Among 11 crystals that contain arsenic, the one with a minimum direct gap of 1.8 eV is to be found, to within 0.1 eV. The candidates are calculated one at a time in VASP 6.6.1 with LAK. Before these calculations, the crystal structures had been relaxed with PBEsol.

The following table lists the mean atomic mass of each candidate, which is already known.

| candidate | structure | mean atomic mass (u) |
|---|---|---|
| AlIn6As3P4 | R3m | 76.0 |
| GaIn3AsP3 | R3m | 72.8 |
| Ga5SbAs2P2 | R3m | 68.2 |
| Al4SbAs2P | Amm2 | 51.3 |
| In3Sb2As | I-4m2 | 110.5 |
| AlCuAs2P2 | C2 | 50.4 |
| AlGa2As3N6 | Cm | 39.6 |
| In8AsP7 | Fmm2 | 75.6 |
| Al3In2SbAs4 | R3m | 73.2 |
| AlIn2As3 | Imm2 | 80.2 |
| NaBeAs | P6_3/mmc | 35.6 |

For crystals that contain arsenic, the mean atomic mass and the minimum direct gap have mostly moved in opposite directions in earlier results: a higher mean atomic mass went with a smaller minimum direct gap. The next candidate is chosen on this basis. To begin with, the minimum direct gap of AlIn6As3P4 is calculated. It is 1.2 eV. A lower mean atomic mass should bring the value up, so Al4SbAs2P is chosen, with 51.3 u. Its result is 1.3 eV. This result is too low, so a crystal with a lower mean atomic mass is chosen next: NaBeAs, whose mean atomic mass is 35.6 u. It gives 2.4 eV. A linear estimate from the last two results gives a mean atomic mass of about 44.2 u for the target. Among those left, AlGa2As3N6 is nearest with 39.6 u. It gives 1.8 eV. With this crystal the target is reached, so no further candidates need to be calculated.